Tuning the band gap of SiO2 (rutile) through the biaxial strain in the (001) plane

To find the biaxial strain in the (001) plane at which SiO2 (rutile) attains a band gap of 6.05 eV, within 0.03 eV, we performed a series of PBEsol calculations with Quantum ESPRESSO. Since runs are possible only at -3, -2, -1 and 0 %, the answer is restricted to these values.

The first calculation, at 0 %, gives 5.48 eV.

The opening run used an extreme setting and fell short of the target. This left settings on only one side to test, so -2 % was tried next and yielded 5.84 eV.

The straight line defined by the last two results crosses the target at approximately -3.2 %, so the next run was made at -3 %, the nearest available setting. It yields 6.03 eV.

This is close enough to the target of 6.05 eV to fall within the tolerance, which ended the search.